## CsCl (CsCl type): share of Cs replaced by Rb required for a target longitudinal speed of sound

The share of Cs replaced by Rb is sought at which CsCl (CsCl type) has a longitudinal speed of sound of 2.92 km/s, within 0.02 km/s, using calculations with PBEsol in VASP 6.6.1. No settings other than 0, 33.3, 66.7 and 100 % were accessible to the calculations.

At 66.7 %, the first run yields 3.03 km/s.

The value exceeds the target, and the way to go is not yet known. A run at 33.3 % gives 2.92 km/s.

With this value inside the tolerance, no further runs are needed.